The task: among 14 crystals that contain lutetium, find one with an elastic constant C11 of 313 GPa, within 10 GPa. Each candidate is calculated in turn with MACE-MPA-0 in MACE. We start from earlier calculations. They give the following volume per atom for the candidates.

```
candidate              volume per atom (Å³)
LuAuSn (half-Heusler)                 24.40
NaLuO2 (I4_1/amd)                     13.00
Lu2ScAlO6 (R3)                        11.88
LuAg (CsCl type)                      22.71
LuScO3 (R-3c)                         13.50
LaLuO3 (P6_3/mmc)                     16.20
LuGaO3 (R3c)                          11.58
Lu2MgIn (Heusler)                     25.33
LuYScAlO6 (R3)                        12.11
LuSc3O6 (R3)                          12.34
LuYSc2O6 (R3)                         13.10
LuInN2 (P4/mmm)                       13.03
LuNbSiGeO8 (I-4m2)                    11.60
Lu2ScAlO6 (P4/mmm)                    11.25
```

Among crystals that contain lutetium, a larger volume per atom mostly goes with a lower elastic constant C11. Earlier results show this. We use it to pick the next candidate.

1. The search begins with LaLuO3. It gives 199 GPa.
2. Too low. We move to a smaller volume per atom and pick Lu2ScAlO6 (P4/mmm) (11.25 Å³). The result is 327 GPa.
3. The linear estimate is a volume per atom of about 11.79 Å³. Nearest among the rest is Lu2ScAlO6 (R3), with 11.88 Å³. Its result is 312 GPa.

Close enough. This is the crystal with a result near 313 GPa, and no more candidates are needed.